Among 14 crystals that contain phosphorus, we look for one with an effective hole mass of 0.214 mₑ within 0.010 mₑ, calculating the effective hole mass with LDA in CP2K 2026.2 for one candidate at a time. The crystal structures come from an earlier relaxation with PBEsol.

Previous calculations already determine the band gap for every candidate, which the table summarises.

| candidate | band gap (eV) |
|---|---|
| GaAlP2 (P3m1) | 1.419 |
| NaLaCd4P4 (P2/m) | 0.673 |
| B2PN (Cm) | 1.960 |
| GaAlP2 (Pmc2_1) | 1.327 |
| Al3SbAsP (Pmm2) | 0.692 |
| Al3Ga2As3P2 (R3m) | 1.090 |
| NaLaZnCd3P4 (Pm) | 0.567 |
| B3PN2 (Cm) | 1.169 |
| Al4GaP5 (Imm2) | 1.492 |
| B6P5N (P31m) | 0.892 |
| Al3InP4 (Pm) | 1.468 |
| Al2Ga3AsP4 (Cm) | 1.396 |
| Ga5As2P3 (R3m) | 0.866 |
| AlIn2P3 (Cm) | 1.159 |

The choice follows a trend from earlier results for crystals that contain phosphorus: where the band gap is larger, the effective hole mass is mostly larger as well.

The first candidate is AlIn2P3, and its effective hole mass comes out as 0.248 mₑ.

The result is too high. A smaller band gap points to Al3Ga2As3P2, with 1.090 eV, and the calculation gives 0.210 mₑ.

With this value within the tolerance, the search has found its crystal after two runs.